Calculations with r2SCAN+D3(BJ) in VASP 6.6.1 were used to find the biaxial strain in the (100) plane at which ZrSnSe2S2 (Cm) has an in-plane stress of 2.870 GPa, within 0.300 GPa. Only the settings -2.4, -1.2, +1.2 and +2.4 % can be computed.

A first calculation at -1.2 % yielded -1.660 GPa. So far the result is too low. It is known that more stretching needs more tensile stress. The search therefore moves to +2.4 %. There the value is 2.872 GPa. With 2.872 GPa at +2.4 %, the target was reached.